This memo sets out a search for the pressure giving TiH2 (I4/mmm) a maximum zone-centre phonon frequency without LO shift of 1414 cm⁻¹ within 5 cm⁻¹, using PET-OMAD-S calculations in UPET 0.3.1. Calculations can only be run at the following settings: 0, 3, 6, 9 and 12 GPa.

A first calculation at 0 GPa yields 1338 cm⁻¹. Because the first setting was at the edge of the range and its value was too low, the remaining settings all lie in one direction. 6 GPa follows and returns 1383 cm⁻¹.

On a linear estimate the target lies at roughly 10.1 GPa, so the next run was at 9 GPa. It gives 1412 cm⁻¹. That is close enough to the target, and the search stops at this point.